For ScAlO3 (Cm) I looked for the biaxial strain in the (100) plane that gives a mean nearest-neighbour distance of 1.863 Å, accepting a deviation of up to 0.001 Å. The calculations were done with PBEsol in VASP. The settings open to me are -1.5, -0.75, 0, +0.75 and +1.5 %. Nothing in between can be run.

At 0 % the result is 1.866 Å. Status: the value is too high. From physics, stretching a crystal usually moves its atoms apart. I therefore ran −0.75 % next, which returned 1.863 Å. That meets the target within tolerance. I ended the search after two runs.